Which of 11 crystals that contain oxygen has a band gap of 5.598 eV, within 0.200 eV? The band gap is calculated with revTPSS in VASP, one candidate at a time. All structures used here come from an earlier relaxation with PBEsol. The mean atomic mass of each candidate is already known and is listed below.

| candidate | mean atomic mass (u) |
|---|---|
| BaSrRu2O6 (Imm2) | 52.3 |
| TiSiO4 (Cmmm) | 23.3 |
| CaZr3Pb2O9 (P4mm) | 58.1 |
| GeSn3O8 (Cmmm) | 46.4 |
| LiMn3Fe2O8 (R3m) | 29.4 |
| Ba2ZrTaO6 (Fm-3m) | 64.3 |
| RbInCu2O4 (Amm2) | 48.9 |
| Sc3AlO6 (R3) | 25.8 |
| Li8HfO6 (R-3) | 22.0 |
| MnCr2O4 (spinel) | 31.8 |
| Zr2HfTiO8 (I-4) | 44.7 |

In previous results for crystals that contain oxygen, the band gap is mostly smaller when the mean atomic mass is higher. That trend guides which candidate to try.

Candidate 1 is LiMn3Fe2O8. The calculation gives 0.000 eV. Since the value lies below the target, we take Li8HfO6, whose mean atomic mass is lower at 22.0 u. Its result is 5.563 eV. The result is within the tolerance. This is the crystal we were searching for.